The aim is to find the share of Si replaced by Ta that brings the density of SiGe (zinc blende) to 4.971 g/cm³, with a tolerance of 0.200 g/cm³. Runs were done with r2SCAN in VASP. Runs can only be performed at the following settings: 0, 25, 50, 75 and 100 %.

The first run, at 100 %, gives 8.574 g/cm³. A result that is too high at the edge of the range leaves only one direction open. Accordingly, 75 % was chosen next, giving 7.412 g/cm³.

A linear estimate from the last two runs puts the target at about 22 %. The closest setting available, 25 %, was used and gives 5.102 g/cm³. The result is close enough to the target of 4.971 g/cm³, and three runs were needed in total.